We look for the biaxial strain in the (0001) plane at which AlInAsP (P3m1) has a volume per atom of 25.2 Å³, within 0.1 Å³, and run PET-MAD-S 1.6 calculations in UPET 0.3.1 to find it. We can run the calculations only at -1.2, 0, +1.2 and +2.4 %.

Our first run uses 0 % and returns 24.3 Å³.

The current value is too low. Physics tells us that stretching a crystal usually gives it more volume. On that basis we pick +1.2 % next and get 24.8 Å³.

Fitting a straight line to the last two runs puts the target near +2.2 %. We take +2.4 %, the closest setting, which yields 25.2 Å³.

The result falls within the tolerance, and we stop after three runs.